# Adjustment of biaxial strain in the (001) plane to meet a density specification for NiSi2 (fluorite)

Question: at which biaxial strain in the (001) plane does the density of NiSi2 (fluorite) reach 4.66 g/cm³, within 0.01 g/cm³? Calculations with PBE in VASP 6.6.1 are used to answer it. Only the following settings can be checked: -1.2, 0, +1.2 and +2.4 %.

At 0 %, the starting point, the result is 4.73 g/cm³. Current result: too high. It is known that stretching a crystal usually lowers its density. That points to +1.2 %, which gives 4.70 g/cm³. From the last two points, a linear estimate places the target at about +2.8 %. The run at +2.4 %, the closest setting, returns 4.66 g/cm³. Since this is within tolerance, the search ends after three runs.

Each run discussed so far appears in the following table, listed in the order it was made.

```
strain (%)  density (g/cm³)
0                      4.73
1.2                    4.70
2.4                    4.66
```